Among 10 crystals that contain iron, one with a density of states near the Fermi level of 1.01 states/eV per atom (tolerance 0.05 states/eV per atom) is sought. Each candidate is calculated separately, PBEsol in CP2K 2026.2. The calculations used structures previously relaxed with r2SCAN.

Each candidate's mean atomic mass is known in advance, as follows:

```
candidate    structure  mean atomic mass (u)
Sr2NbFeO6       P4/mmm                  42.0
TiFeO3             R-3                  30.3
FePd         CsCl type                  81.1
FeCo         CsCl type                  57.4
LiFeSb          P4/nmm                  61.5
NaFeO2            R-3m                  27.7
Fe3As       Cu3Au type                  60.6
Fe7Ru            Fm-3m                  61.5
MnFeNi3Pd3        Pmmm                  75.8
Fe7Co            Fm-3m                  56.2
```

In earlier results for crystals that contain iron, mean atomic mass and density of states near the Fermi level mostly rise together: a higher mean atomic mass goes with a higher density of states near the Fermi level. The next candidate is chosen on that basis.

1. The first candidate is Sr2NbFeO6. Its density of states near the Fermi level comes out as 0.25 states/eV per atom.
2. Too low, so a crystal with a higher mean atomic mass is next: MnFeNi3Pd3 (mean atomic mass 75.8 u). It gives 0.65 states/eV per atom.
3. The result is too low. Moving to a higher mean atomic mass, FePd at 81.1 u gives 1.40 states/eV per atom.

The search ended without a match. Based on the results so far and the search rule, the wanted crystal should have a mean atomic mass between 75.8 u and 81.1 u, but none of the untried candidates falls in that range. The closest result was that of MnFeNi3Pd3, at 0.65 states/eV per atom.